## Crystals of space group Pmc2_1 with a chosen band gap

Using VASP with r2SCAN+rVV10, the band gap is calculated for one of 8 crystals of space group Pmc2_1 after another, until one comes within 0.030 eV of 0.946 eV. Here are the candidates together with their mean nearest-neighbour distance, as found in earlier calculations.

| candidate | mean nearest-neighbour distance (Å) |
|---|---|
| SrPbO2 | 2.39 |
| Ge2SeS | 2.46 |
| GeSnTeSe | 2.65 |
| Te | 2.93 |
| Ge4Te3Se | 2.70 |
| Sn2SeS | 2.66 |
| W2TeS3 | 2.45 |
| Ge2TeSe | 2.60 |

The choice here is guided by earlier results for crystals of space group Pmc2_1, where a larger mean nearest-neighbour distance has mostly come with a smaller band gap. First up is SrPbO2, with a result of 1.677 eV. To bring the value down, a crystal with a larger mean nearest-neighbour distance is needed. GeSnTeSe, with a mean nearest-neighbour distance of 2.65 Å, gives 0.559 eV. A linear estimate from the last two results points to a mean nearest-neighbour distance of about 2.56 Å. Ge2TeSe, at 2.60 Å, is the nearest of those left, and its result is 0.706 eV. Drawing a straight line through the two latest results, the target should lie near a mean nearest-neighbour distance of 2.52 Å. The closest remaining candidate is Ge2SeS (2.46 Å), which yields 1.231 eV. After four runs, the search ends without a match. The results so far and the rule that guided the search point to a mean nearest-neighbour distance between 2.46 Å and 2.60 Å, but none of the untried candidates falls in that range. The closest result was that of Ge2TeSe, at 0.706 eV.